# PbI2 (CdI2 type): matching a target volume per atom by varying the biaxial strain in the (0001) plane

We searched for the biaxial strain in the (0001) plane that gave PbI2 (CdI2 type) a volume per atom of 41.340 Å³, within 0.080 Å³. The calculations used PBE+D3(BJ) in VASP 6.6.1. The answer had to come from runs at -3.6, -2.4, -1.2 and 0 %. Those were the only settings allowed.

The search began at 0 %, which gave 41.834 Å³. The current value was too high. The next step followed from the fact that stretching a crystal usually gives it more volume. We chose -2.4 %. It gave 40.785 Å³. A linear estimate put the target at about -1.1 %. The next run used -1.2 %, the nearest setting. Result: 41.319 Å³. The result was close enough to the target of 41.340 Å³. The search ended after three runs.

The table below lists all runs in the order they were made.

\begin{tabular}{lr}
\hline
strain (\%) & volume per atom (Å³) \\
\hline
0 & 41.834 \\
-2.4 & 40.785 \\
-1.2 & 41.319 \\
\hline
\end{tabular}